## Target volume per atom for SiGeO4 (Cmmm): search over biaxial strain in the (001) plane

For SiGeO4 (Cmmm), the biaxial strain in the (001) plane giving a volume per atom of 8.65 Å³ within 0.02 Å³ is located by calculations with rigid-ion Morse in LAMMPS. Runs can be performed at -2, -1, 0, +1 and +2 %, and at no other setting.

Run 1 is made at 0 % and gives 8.87 Å³. It is known that stretching a crystal usually gives it more volume. As the value was too high, the search moved to −2 %, and the result was 8.65 Å³. This meets the target within the tolerance. In total, two runs were needed.